I searched for the pressure that gives MgAlGaO4 (R3m) a mean nearest-neighbour distance of 1.935 Å, accepting a deviation of 0.002 Å. All runs used PET-OMat-S with UPET. It should be said that the calculations are restricted to 0, 3, 6 and 9 GPa.

At 0 GPa, the calculation gives 1.947 Å. Because pressure usually brings the atoms closer together, and the current value is too high, the appropriate next step is 6 GPa. The run there gives 1.925 Å. Drawing a straight line through the two most recent points puts the target near 3.3 GPa, so the next run is at 3 GPa, the closest setting available, and it yields 1.936 Å. With the result inside the tolerance, the search stops at this point.